This section locates the share of Se replaced by Te at which the calculated film height of GeSnSe2S2 (single layer) equals 3.17 Å, within 0.06 Å. All runs use PBEsol in GPAW. Runs can be carried out only at 0, 25, 50, 75 and 100 %, with no intermediate settings.

We start at 25 % and obtain 3.31 Å. With the result above the target and only one point available, a run at 50 % tests the direction. It returns 3.36 Å. The last step went the wrong way, so 0 %, on the other side, is next. It gives 3.01 Å. Neither 0 % nor 25 %, which are neighbours in the set of available settings, reaches the target of 3.17 Å within the tolerance, although their results lie on opposite sides of it. 25 % gives the closest value, 3.31 Å. A linear estimate places the target at roughly 13 %.